# Matching a desired Young's modulus across crystals that contain carbon

Which of 12 crystals that contain carbon has a Young's modulus of 233.72 GPa, within 10.00 GPa? The Young's modulus is determined for one candidate at a time with UPET using PET-MAD-S 1.6.

The table below lists the formation energy of each candidate, taken from earlier calculations.

| candidate | structure | formation energy (eV/atom) |
|---|---|---|
| VTlC2 | R3m | 0.89 |
| Si2C | Cm | 0.21 |
| TaSi7C8 | R3m | -0.26 |
| Ta4NbC5 | R-3m | -0.73 |
| Al2TeC | R3m | -0.07 |
| Hf3TaC4 | Pm-3m | -1.04 |
| Si4SnC5 | I-4 | -0.08 |
| CaAs2C | R-3m | 0.10 |
| NaIn2TlC2 | P-6m2 | 0.76 |
| Ag3TeC3S2N3 | Cm | 0.24 |
| HfMoSiC | R3m | -0.47 |
| VWC2 | P-6m2 | -0.26 |

Among crystals that contain carbon, earlier results indicate that a higher formation energy mostly goes together with a lower Young's modulus, which served as a guide in selecting the next candidate.

Beginning with VTlC2, one obtains a Young's modulus of 95.58 GPa.

The value lies below the target, which points to a candidate whose formation energy is lower. For Ag3TeC3S2N3, with 0.24 eV/atom, the result is 12.66 GPa.

The result for Ag3TeC3S2N3 has moved away from the target, contrary to the rule of thumb, so the formation energy is evidently not all that matters. Since the target is undershot, the next candidate is HfMoSiC, whose formation energy is lower at -0.47 eV/atom, and it returns 237.32 GPa.

As this result meets the target within the tolerance, this crystal is the one being looked for, and the search was complete after three runs.